## Tuning the linear thermal expansion coefficient at 300 K of LaNbO4 (C2/c) through the pressure

We want to find the pressure at which the linear thermal expansion coefficient at 300 K of LaNbO4 (C2/c) reaches 6.4 ×10⁻⁶/K, within 0.3 ×10⁻⁶/K. To answer this, we run PBEsol calculations in VASP. The settings open to us are limited to 0, 4, 8 and 12 GPa, so only these can be considered.

Our starting point is 0 GPa. There the result is 10.9 ×10⁻⁶/K. Too high at the first, end-of-range setting. That leaves settings on one side only. The next, 8 GPa, gives 6.3 ×10⁻⁶/K. This value is close enough to the target, so the search is finished.